# A screen of crystals of space group Cmmm by minimum direct gap

This page records a search among 8 crystals of space group Cmmm for a minimum direct gap of 0.510 eV (tolerance 0.100 eV). Each candidate was calculated individually with vdW-DF-cx as implemented in SIESTA. The crystal structures used here had previously been relaxed with PBE. The table below lists the mean atomic mass of each candidate, which is already known.

| candidate | mean atomic mass (u) |
|---|---|
| La3TaO7 | 64.5 |
| Lu3TaO7 | 74.4 |
| Y3TaO7 | 50.9 |
| Ba2SrHf3O9 | 69.4 |
| Ta2O5 | 63.1 |
| YSc2Al3O9 | 26.9 |
| Sc5InN6 | 35.3 |
| GeSnO4 | 42.6 |

Among crystals of space group Cmmm, a higher mean atomic mass has in earlier results mostly gone together with a larger minimum direct gap, and the search makes use of this. The first candidate is Ta2O5, whose minimum direct gap comes out as 2.677 eV. The value lies above the target. Sc5InN6, whose mean atomic mass is lower at 35.3 u, is therefore calculated next and gives 0.496 eV. This crystal meets the target within the tolerance and is the one sought.